# Finding the biaxial strain in the (001) plane at which ScTaO4 (Cmmm) reaches a target density

The density of ScTaO4 (Cmmm) depends on the biaxial strain in the (001) plane. Using PBEsol in VASP, we search for the setting that brings it to 6.769 g/cm³, within 0.020 g/cm³. Runs are available at -1.6, -0.8, 0, +0.8 and +1.6 % and at no other settings.

Starting at -1.6 %, the value comes out as 6.933 g/cm³.

The value obtained so far is too high. Since stretching a crystal usually lowers its density, the next run uses -0.8 %, which gives 6.856 g/cm³.

From the last two runs, a linear estimate gives about +0.10 %. The next run is made at 0 %, the setting closest to it, with the result 6.780 g/cm³.

With this value the target of 6.769 g/cm³ is met within the tolerance, and the search is finished.